Using EAM in LAMMPS, we look for the strain along [111] under uniaxial stress at which the volume per atom of AlCo (CsCl type) equals 11.07 Å³ to within 0.01 Å³. Keep in mind that calculations are available only at -1, 0, +1 and +2 %, so the answer has to be one of these settings.

At 0 %, the first calculation yields 10.94 Å³. So far the result is too low. Recall that stretching a crystal usually gives it more volume. Following that, we try +2 % next and obtain 11.08 Å³. That is within the tolerance, which ends the search after two runs.